Finding the strain along [100] under uniaxial stress that gives VWC (Pmn2_1) the wanted volume per atom

The question is simple to state: what strain along [100] under uniaxial stress gives VWC (Pmn2_1) a volume per atom of 11.73 Å³, to within 0.01 Å³? Calculations with MACE-MPA-0 in MACE provide the answer. The settings at which I am able to carry out runs are -1.6, -0.8, 0, +0.8 and +1.6 %.

The first run, at 0 %, gives 11.76 Å³. My result is too high at this point. Since stretching a crystal usually gives it more volume, the next setting should be −1.6 %. It gives 11.69 Å³. From the last two runs, a straight line suggests about −0.69 %. I take −0.8 %, the nearest available setting, which gives 11.73 Å³. That is close enough to the target of 11.73 Å³, and I stop after three runs.